## Tuning the volume per atom of SnO (P4/nmm) through the biaxial strain in the (001) plane

In this exercise we ask at which biaxial strain in the (001) plane the volume per atom of SnO (P4/nmm) reaches 17.76 Å³, within 0.02 Å³. We answer the question with PBE+D3(BJ) calculations in the unnamed plane-wave code. The calculations in this exercise can only be run at the following settings: 0, +0.5, +1 and +1.5 %.

We begin with a run at +0.5 %, which gives 17.63 Å³. Since the value is too low and stretching a crystal usually gives it more volume, there is no need to test settings on the other side. The next run, at +1 %, produces 17.75 Å³. This meets the target of 17.76 Å³ within the tolerance, and the search is complete.